At which biaxial strain in the (0001) plane does the strain normal to the plane of Zr5C2N3 (R-3m) come to 1.1 %, within 0.2 %? This is determined here by calculations with PBEsol, carried out in Quantum ESPRESSO. Only the settings -3, -1.5, +1.5 and +3 % were available for the runs.

A first calculation at +1.5 % returns -0.9 %.

At this point the result is too low. It is known that a crystal that is stretched in a plane usually gets thinner across it. This points the search toward -1.5 %, where the value is 1.0 %. The value is close enough to the target, and the search ends after two runs.